The question here is at which biaxial strain in the (0001) plane the mean nearest-neighbour distance of HfTi4V2N7 (R3m) reaches 2.1183 Å, within 0.0008 Å. We answer it with PET-OMat-S calculations in UPET 0.3.1. Runs can be done at -2.25, -1.5, -0.75 and 0 %, but not at any setting in between or beyond.

Our starting point is -0.75 %, which gives 2.1123 Å. The value we have is too low, and we know that stretching a crystal usually moves its atoms apart. That points us to 0 %. This run gives 2.1182 Å. This result is close enough, so no further runs are needed.